The question now is at which biaxial strain in the (110) plane the volume per atom of BAs (zinc blende) reaches 13.70 Å³, to within 0.03 Å³. I answer it with MACE-MPA-0 calculations in MACE. The runs I have available cover -1.2, 0, +1.2 and +2.4 % and nothing in between.

To start, I take 0 % and get 13.88 Å³.

The current result is too high. I use the fact that stretching a crystal usually gives it more volume, so -1.2 % is the natural next step. It gives 13.68 Å³.

That meets the target 13.70 Å³ within the tolerance, and I stop.

An interpolation between the runs puts the exact value of 13.70 Å³ at about -1.08 %.